Task: find the thickness of a film with (001) faces at which the ionisation energy of MgSiO3 (C2/m) reaches 6.104 eV, within 0.001 eV. Each trial is a PBEsol calculation in GPAW. For this exercise, the available settings are limited to 5.5, 11, 16.5 and 22.1 Å.

The first run, at 5.5 Å, gives 6.471 eV.

Since the starting setting was an extreme one and its result came out too high, the search can only move in one direction. Trying 16.5 Å gives 6.104 eV.

With 6.104 eV at 16.5 Å, the search is finished after two runs.